Finding the strain along [0001] under uniaxial stress that gives Ca2TeSe (R3m) a target band gap

Using LDA in CP2K 2026.2, the strain along [0001] under uniaxial stress was adjusted from run to run to bring the band gap of Ca2TeSe (R3m) to 2.50 eV, within 0.01 eV. The available settings are limited to -1.5, -0.75, 0, +0.75 and +1.5 %.

At 0 %, the starting point, the result is 2.54 eV. The value is above the target. With only one point the direction is unclear, so −0.75 % is tried next, giving 2.58 eV.

The last two runs, joined by a straight line, point to about +0.75 %. Taking the nearest available setting, +0.75 %, gives 2.50 eV. That lies close enough to 2.50 eV, and the search stops after three runs.